Which pressure gives MgRuP2 (R3m) the volume per atom we want?

Using PET-OMAD-S in UPET, we search for the pressure at which the volume per atom of MgRuP2 (R3m) equals 19.62 Å³ within 0.05 Å³. You can only run the calculation at the following settings: 0, 1, 2, 3 and 4 GPa.

At 0 GPa, the first calculation gives 20.11 Å³. We move to 2 GPa, since the value so far is too high and pressure lowers the volume per atom. This run gives 19.65 Å³. We are within the tolerance now, so the search stops here after two runs.